At which pressure does the bulk modulus of GeTe (R3m) reach 52 GPa, within 1 GPa? This was determined by PBEsol calculations in VASP 6.6.1. The setting may take the values 0, 1.5, 3 and 4.5 GPa and no others.

Starting at 4.5 GPa, the calculation returns 68 GPa. The value from the first run, taken at an end of the range, was too high. Since the search cannot go further in that direction, it proceeds to 3 GPa, where the value is 61 GPa. Fitting a straight line to the two most recent points suggests about 1.1 GPa. The closest setting that can be used is 1.5 GPa, where the result is 53 GPa. This result is close enough to the target, within the stated tolerance, and the search ends at this point.